### ZrSeS (single layer): the biaxial strain in its plane required for a prescribed effective electron mass

For ZrSeS (single layer), we searched for the biaxial strain in its plane yielding an effective electron mass of 0.529 mₑ within 0.006 mₑ, with each run calculated at the optB88-vdW level in VASP. Runs can be carried out only at 0, +1, +2 and +3 %, with no intermediate settings.

A first calculation at 0 % gives a value of 0.442 mₑ. With the first run placed at one end of the range of settings and its result too low, all remaining candidates lie on a single side. Among them, +1 % comes next, and it gives 0.479 mₑ. According to a linear estimate from the last two runs, the target is reached at about +2.4 %. At +2 %, the closest available setting, we find 0.525 mₑ. This agrees with the target of 0.529 mₑ within the tolerance, and the search therefore ends here.

Each of the runs mentioned above appears in the table below, which preserves the order of execution.

| strain (%) | electron mass (mₑ) |
|---|---|
| 0 | 0.442 |
| 1 | 0.479 |
| 2 | 0.525 |